Aim of this series: pick out, from 12 films with (11-20) faces, a crystal with an electron affinity of 1.7 eV within 0.1 eV, calculating one candidate at a time with PBE in VASP 6.6.1.

The table below records the band gap of the candidates, taken from earlier calculations.

| candidate | crystal structure | film | band gap (eV) |
|---|---|---|---|
| ZnHgS2(11-20) | P3m1 | 8.0 Å | 1.500 |
| MgCd2Te3(11-20) | P3m1 | 4.7 Å | 2.201 |
| NaAuTe(11-20) | P6_3/mmc | 9.4 Å | 1.947 |
| B2PN(11-20) | P3m1 | 5.8 Å | 0.864 |
| NaYO2(11-20) | R-3m | 3.4 Å | 2.588 |
| CaCdAsCl(11-20) | P-6m2 | 9.3 Å | 1.515 |
| Ga2InSbAs2(11-20) | P3m1 | 8.5 Å | 0.796 |
| In5AsP4(11-20) | R3m | 8.5 Å | 1.121 |
| TlBiSe2(11-20) | R-3m | 8.6 Å | 1.177 |
| Ga2AsN(11-20) | P3m1 | 5.4 Å | 0.498 |
| Al2Ga3Sb3As2(11-20) | R3m | 6.4 Å | 0.200 |
| K4NaCl5(11-20) | R-3m | 6.6 Å | 4.068 |

Previous results for films with (11-20) faces had shown that the electron affinity was mostly smaller where the band gap was larger. This was used to pick candidates.

1. The first crystal calculated was Ga2InSbAs2(11-20), with a result of 4.0 eV.
2. Too high, so a crystal with a larger band gap was taken next: NaYO2(11-20) (band gap 2.588 eV). It gave 1.7 eV.

Its result lay within the tolerance, so this was the crystal looked for. The search ended after two runs.